**Which of the crystals of space group C2/m has the wanted minimum direct gap?**

Using PBEsol calculations in GPAW 26.7.0, one crystal at a time, we look among 11 crystals of space group C2/m for a minimum direct gap of 2.617 eV, within 0.080 eV. We start from structures that had already been relaxed with PBE.

We begin with the mean atomic mass, already known for each candidate and collected in the table.

```json
[
  {"candidate": "Mg2As2O7", "mean atomic mass (u)": 28},
  {"candidate": "Pb6SeS5", "mean atomic mass (u)": 124},
  {"candidate": "HfSnO4", "mean atomic mass (u)": 60},
  {"candidate": "Al3InN4", "mean atomic mass (u)": 31},
  {"candidate": "Sr2NbInN4", "mean atomic mass (u)": 55},
  {"candidate": "In2Si2O7", "mean atomic mass (u)": 36},
  {"candidate": "LaLuCu2O4", "mean atomic mass (u)": 63},
  {"candidate": "RbAu3S2", "mean atomic mass (u)": 123},
  {"candidate": "Na3In2Cl5", "mean atomic mass (u)": 48},
  {"candidate": "Sr2HfSnO6", "mean atomic mass (u)": 57},
  {"candidate": "Li2Al3CuO6", "mean atomic mass (u)": 21}
]
```

Earlier results for crystals of space group C2/m show that mean atomic mass and minimum direct gap mostly move in opposite directions, so that a higher mean atomic mass tends to go with a smaller value of minimum direct gap. We use this to guide the choice among the candidates.

The search opens with Al3InN4, whose minimum direct gap is 2.855 eV.

This is too high, so we turn to a crystal with a higher mean atomic mass: In2Si2O7, whose mean atomic mass is 36 u. It gives 2.640 eV.

This crystal is therefore the one we were looking for.